The question is at which biaxial strain in the (100) plane the Fermi velocity of Al2CuRu (P4/mmm) reaches 6.553 ×10⁵ m/s, within 0.004 ×10⁵ m/s. I answered it with PBEsol calculations in SIESTA. The available settings for runs are -3, -2, -1 and 0 %, and no others.

Starting at 0 % gives 6.543 ×10⁵ m/s. With the first run at the limit of the range giving a value that was too low, every remaining setting lies on one side of it. Next in line was -1 %, which gave 6.553 ×10⁵ m/s. That is within the tolerance of the target, so the search ends here.